The aim is to find the thickness of a film with (100) faces at which GaInTe5 (I-4) has an ionisation energy of 5.297 eV (within 0.010 eV), using RPBE calculations carried out with GPAW. Structural relaxation had been carried out separately with PBEsol, prior to the calculations reported here. At 4, 7.9, 11.9 and 15.9 Å, and at no other setting, runs could be performed.

A value of 5.226 eV is obtained in the first run, at 7.9 Å. Because the value is too low and one point alone gives no direction, the next run is placed at 4 Å. It yields 4.800 eV.

Reversing direction after the last step, the calculation at 11.9 Å gives 5.262 eV. Moving in the same direction but further, to 15.9 Å, yields 5.294 eV. That is close enough to 5.297 eV, and the search concludes after four runs.